Using PET-OMAD-S in UPET, we search for the biaxial strain in the (001) plane at which Cs2YAgCl6 (Fm-3m) has a density of 3.84 g/cm³, to within 0.01 g/cm³. Calculations are available only at -2, -1, 0, +1 and +2 %.

A first run at 0 % returns 3.80 g/cm³. The value so far is too low. Since stretching a crystal usually lowers its density, the next run used -1 %, which gave 3.84 g/cm³. This result lies within the tolerance, which ends the search after two runs.